Among 13 crystals of space group R3m, we seek one with an effective hole mass of 0.920 mₑ (within 0.030 mₑ). Candidates are calculated singly, with r2SCAN+rVV10 in the unnamed code, until one meets this. For each candidate, the minimum direct gap is already known from previous calculations. These values are collected below.

| candidate | minimum direct gap (eV) |
|---|---|
| SnBiSbTe4 | 0.54 |
| MoTeS | 1.46 |
| ScZnInO4 | 2.32 |
| BN | 5.32 |
| Be4CdSe2S3 | 2.54 |
| Sc3AlGaN5 | 1.93 |
| In5As3P2 | 0.42 |
| Y2ScGaN4 | 1.76 |
| Al3GaInP5 | 1.74 |
| Si7GeC8 | 3.16 |
| Sc2TeSe2 | 1.36 |
| ZnSiN2 | 1.15 |
| YSc3AlN5 | 1.47 |

Within crystals of space group R3m, earlier calculations suggest that a larger minimum direct gap usually comes with a larger effective hole mass. That tendency guides which candidate is tried next. First, SnBiSbTe4 is calculated, giving 0.133 mₑ. The result is below the target. We therefore move to a larger minimum direct gap and take Be4CdSe2S3 (2.54 eV), which gives 0.691 mₑ. From the last two results, a straight line suggests a minimum direct gap of about 3.36 eV. The remaining candidate closest to this is Si7GeC8 (3.16 eV), giving 0.593 mₑ. The result for Si7GeC8 moved away from the target, against the rule of thumb, so minimum direct gap is not all that counts. The search goes on. Since the value falls short of the target, the next candidate should have a larger minimum direct gap. This is BN, at 5.32 eV, which yields 0.926 mₑ. That matches the target, 0.920 mₑ, and the search ends here.